We searched for the biaxial strain in the (100) plane that brought the minimum direct gap of TiSi2O6 (C222) to 4.36 eV, within 0.01 eV, using PBEsol calculations in Quantum ESPRESSO 7.5. Only the settings -2.25, -1.5, -0.75 and 0 % were accessible to the calculations.

Starting at 0 %, the calculation returned 4.28 eV.

The first result, obtained at the end of the available range, was too low. Only one direction was left to search, and −0.75 % was tried next. It gave 4.36 eV. The value fell within the tolerance around the target of 4.36 eV, which ended the search.